# Minimum direct gap of crystals of space group Pmc2_1: locating a target value

Among 13 crystals of space group Pmc2_1, we look for one with a minimum direct gap of 2.6 eV, to within 0.1 eV. Candidates are calculated one after another with LDA in GPAW 26.7.0. The geometries come from an earlier relaxation with PBEsol.

For each candidate, the mean atomic mass is already available:

\begin{tabular}{lr}
\hline
candidate & mean atomic mass (u) \\
\hline
TiSiO4 & 23.32 \\
K2SrCdSb2 & 86.96 \\
InAlSb2 & 96.33 \\
HfTiO4 & 48.39 \\
GePbSeS & 97.72 \\
AlInP2 & 50.94 \\
TiWO5 & 44.53 \\
InAlN2 & 42.45 \\
GaAlN2 & 31.18 \\
HfSnO4 & 60.20 \\
AlBN2 & 16.45 \\
HfWO5 & 63.19 \\
MgZnO2 & 30.42 \\
\hline
\end{tabular}

In earlier results for crystals of space group Pmc2_1, the mean atomic mass and the minimum direct gap mostly move in opposite directions: a higher mean atomic mass, a smaller minimum direct gap. This trend guides the search among the candidates.

The first candidate is HfTiO4. Its minimum direct gap comes out at 3.0 eV. To lower the result, HfSnO4 is taken next, with a higher mean atomic mass of 60.20 u. It gives 2.6 eV. This is the crystal that was looked for. The search took two runs.